We ask which of 11 crystals that contain yttrium has a refractive index of 2.205, within 0.050. The refractive index is calculated with PBE in VASP, one candidate at a time.

Earlier calculations provide the minimum direct gap for all of the candidates, summarised in the table that follows.

\begin{tabular}{lr}
\hline
candidate & minimum direct gap (eV) \\
\hline
LiYSO (P3m1) & 2.6 \\
YGaN2 (R-3m) & 1.7 \\
YAlN2 (R-3m) & 2.1 \\
Cs2RbYCl6 (Fm-3m) & 5.0 \\
LiYSeO (P3m1) & 1.8 \\
YAgO2 (P6\_3/mmc) & 2.7 \\
YSc2InN4 (R3m) & 1.6 \\
Y2TeO2 (I4/mmm) & 2.2 \\
LaY2ScO6 (R3) & 4.4 \\
YAsO4 (I4\_1/amd) & 3.7 \\
Cs2YAgCl6 (Fm-3m) & 4.1 \\
\hline
\end{tabular}

The choice of candidates is guided by earlier results for crystals that contain yttrium, in which a larger minimum direct gap usually came with a lower refractive index.

We begin with YAlN2, for which the calculation gives 2.839. Since the value is too high, we move to a crystal with a larger minimum direct gap, namely Cs2YAgCl6 at 4.1 eV. Its result is 1.755. Fitting a straight line to the last two results places the target at a minimum direct gap of about 3.3 eV. Among those left, YAsO4 with 3.7 eV comes closest, and the calculation returns 1.896. Drawing a straight line through the two most recent results, the target corresponds to a minimum direct gap of roughly 2.8 eV. Of the candidates left, YAgO2 (2.7 eV) is nearest, and its result is 2.217. That crystal meets the target within the tolerance, so the search concludes here, having taken four runs.